Using PET-OMat-S in UPET 0.3.1, we search for the biaxial strain in the (100) plane that gives Rb2MnSe2 (Ibam) a mean nearest-neighbour distance of 2.9333 Å, within 0.0030 Å. At settings other than -1.2, 0, +1.2 and +2.4 %, no runs could be done.

Starting at 0 % gives a value of 2.9539 Å. Up to this point the value was too high. It is known that stretching a crystal usually moves its atoms apart, so the search moved to -1.2 % and obtained 2.9353 Å. The difference from the target is within the tolerance, and the search was complete after two runs.